Among 9 lead-doped crystals, we seek a crystal whose substitution energy equals -1.375 eV to within 0.200 eV. Candidates are calculated one after the other with r2SCAN, using the unnamed code.

The following table lists the candidates together with their change in volume per atom, taken from earlier calculations.

| candidate | crystal structure | defect | change in volume (%) |
|---|---|---|---|
| NbAu3Te4 | P-43m | Pb-doped, cell of 32 atoms | 6.408 |
| MgSc | CsCl type | Pb-doped, cell of 32 atoms | -0.336 |
| ZnGa2O4 | spinel | Pb-doped, cell of 28 atoms | 5.183 |
| GeSn | wurtzite | Pb-doped, cell of 36 atoms | 0.545 |
| Sr6TaO8 | Fm-3m | Pb-doped, cell of 30 atoms | 0.451 |
| In | I4/mmm | Pb-doped, cell of 27 atoms | 0.692 |
| ZnGeAs2 | I-42d | Pb-doped, cell of 40 atoms | 1.719 |
| CuAsS | Pnma | Pb-doped, cell of 48 atoms | 1.241 |
| AlGaB4N6 | Cm | Pb-doped, cell of 72 atoms | 3.212 |

The selection relies on a trend found earlier for lead-doped crystals: a larger change in volume per atom mostly accompanies a higher substitution energy. The search begins with Pb-doped ZnGeAs2. Its substitution energy is 0.603 eV. The result exceeds the target. The next candidate is therefore Pb-doped Sr6TaO8, whose change in volume per atom is smaller at 0.451 %. Its result is 2.320 eV. Against the expected tendency, Pb-doped Sr6TaO8 lies further from the target than the previous candidate. The change in volume per atom is thus not the only factor, and the search goes on. Being above the target, the result points to a crystal with a smaller change in volume per atom. For Pb-doped MgSc, with -0.336 %, the calculation gives -1.322 eV. This crystal is therefore the one sought, and the search ends.